The task is to find, among 9 crystals that contain bismuth, one with a longitudinal speed of sound of 3.7 km/s, within 0.1 km/s. Candidates are calculated one after another with PET-OMAD-S in UPET. For all candidates, the mean atomic mass is known in advance:

\begin{tabular}{lrr}
\hline
candidate & structure & mean atomic mass (u) \\
\hline
Ga3InBi2SbP & Cm & 112 \\
LuBi2ClO4 & P4/mmm & 87 \\
KSnBi & P6\_3mc & 122 \\
LiBiTe2 & R-3m & 118 \\
YScNi2Bi2 & P-4m2 & 112 \\
PtBi & NiAs type & 202 \\
Ga3InBiSb2P & Cm & 101 \\
Sc2BiSb & P4/mmm & 105 \\
CsMgBi & P4/nmm & 122 \\
\hline
\end{tabular}

Among crystals that contain bismuth, a higher mean atomic mass has mostly gone with a lower longitudinal speed of sound in earlier results. This guides which candidate to try next. Starting with CsMgBi, we obtain 2.4 km/s. The result lies below the target, so we pick LuBi2ClO4, whose mean atomic mass of 87 u is lower. Its result is 3.9 km/s. We next take Ga3InBiSb2P, whose mean atomic mass of 101 u is closest to the linear estimate of 92 u from the last two results. It gives 3.7 km/s. This crystal therefore meets the target of 3.7 km/s, and the search is complete.